Picking one of the crystals of space group R3m by its elastic constant C44

Among 10 crystals of space group R3m, find one with an elastic constant C44 of 23.3 GPa (tolerance 3.0 GPa). Calculations: SevenNet-l3i5 in SevenNet, one candidate per run. Previous calculations provide the volume per atom for each candidate, listed below.

\begin{tabular}{lr}
\hline
candidate & volume per atom (Å³) \\
\hline
Al3InP2N2 & 16.24 \\
GaInAsN & 19.55 \\
ZrVWC2 & 12.49 \\
HfSnPb2O6 & 14.48 \\
Mg3Zn2Se2S3 & 23.39 \\
TiNbPb2O6 & 13.29 \\
Ti5AlSiC3 & 12.90 \\
WMoC & 12.77 \\
TaNb3Co8 & 12.77 \\
GePb2C & 26.24 \\
\hline
\end{tabular}

For crystals of space group R3m, previous calculations show volume per atom and elastic constant C44 mostly moving in opposite directions: a larger volume per atom, a lower elastic constant C44. The choice follows from that. First candidate GePb2C, result 7.9 GPa. As the value fell short of the target, Mg3Zn2Se2S3, whose volume per atom is smaller at 23.39 Å³, was calculated next and gave 14.7 GPa. Linear estimate: the target sits at a volume per atom near 19.79 Å³. Of the remaining candidates, GaInAsN (19.55 Å³) is closest, giving 21.6 GPa. GaInAsN does it, with 21.6 GPa against the target of 23.3 GPa. Total: three runs.